## The biaxial strain in the (111) plane at which V3Si (Pm-3n) attains a given volume per atom

The biaxial strain in the (111) plane is sought at which V3Si (Pm-3n) has a volume per atom of 12.928 Å³, within 0.020 Å³, using calculations with PBE in VASP. Runs could be performed at -3, -2, -1 and 0 % and at no other settings.

The search starts at -3 %, which gives 12.599 Å³.

The value so far is too low. Since stretching a crystal usually gives it more volume, the next setting is -1 %, which gives 12.889 Å³.

Continuing in the same direction, the run at 0 % gives 12.998 Å³.

Neither -1 % nor 0 %, adjacent among the available settings, gives a result within the tolerance, although the target of 12.928 Å³ lies between them. The better of the two is -1 %, with 12.889 Å³. A straight line through both results meets the target at roughly -0.6 %.